For KH (rock salt), I look for the strain along [111] under uniaxial stress at which the transverse strain comes to −0.46 %, within 0.05 %, using PBE+D3(BJ) in VASP 6.6.1. Keep in mind that the setup allows -2, -1, +1 and +2 % and nothing else.

Starting at −1 %, I get a value of 0.23 %. So far the value comes out too high. I choose +2 % next because a crystal that is stretched in one direction usually shrinks across it, and it gives −0.43 %. It falls within the tolerance, which ends the search after two runs.